### Determination of the thickness of a hydrogen-capped film with (110) faces at which SiC (zinc blende) reaches a target band gap

This search determines the thickness of a hydrogen-capped film with (110) faces that brings the band gap of SiC (zinc blende) to 2.000 eV, within 0.020 eV. Calculations use PBE and are performed in GPAW. The crystal structures were relaxed beforehand with PBEsol. Runs are available only at the following settings: 4.6, 6.2, 7.7 and 9.2 Å.

At 6.2 Å, the calculated value is 2.441 eV.

The value is too high, and the direction of change is not yet known. A second run at 7.7 Å gives 2.059 eV.

The change was in the right direction but too small. Continuing to 9.2 Å gives 2.012 eV.

The search is terminated: the tolerance is satisfied after three runs.